The aim is to find, among 14 crystals that contain oxygen, one with a median optical transition energy of 6.98 eV (tolerance 0.20 eV). Candidates are calculated one by one using TASK in VASP 6.6.1. All structures were relaxed with r2SCAN in an earlier step, and were not relaxed again for these calculations. Values of minimum direct gap from earlier calculations are listed for every candidate below.

| candidate | minimum direct gap (eV) |
|---|---|
| W3MoO12 (I4mm) | 1.0 |
| LaAlO3 (R-3c) | 5.3 |
| HfSnPb2O6 (P4/mmm) | 4.0 |
| LaSeO (Cmce) | 2.1 |
| ZrSnPb2O6 (P4/mmm) | 3.9 |
| PbTiO3 (cubic perovskite) | 2.4 |
| La2ScAlO6 (R-3) | 5.6 |
| Ta2ZnO6 (P4_2/mnm) | 4.0 |
| Ti3Bi4O12 (I4/mmm) | 3.2 |
| Ba2HfTiO6 (P4/mmm) | 2.8 |
| La2AlGaO6 (R-3) | 5.7 |
| La2AlInO6 (R-3) | 5.9 |
| LaSO (Cmce) | 2.9 |
| Ba2ZrHfO6 (P4/mmm) | 4.7 |

The choice was guided by earlier results for crystals that contain oxygen: where the minimum direct gap is larger, the median optical transition energy is mostly higher as well. First candidate: Ba2ZrHfO6, 10.56 eV. To bring the value down, a candidate with a smaller minimum direct gap is needed. W3MoO12, whose minimum direct gap is 1.0 eV, gives 5.47 eV. On a linear estimate the target corresponds to a minimum direct gap of about 2.1 eV. Among those left, LaSeO lies closest with 2.1 eV. Its result is 6.93 eV. The result for LaSeO, 6.93 eV, satisfies the target, and the search ends after three runs.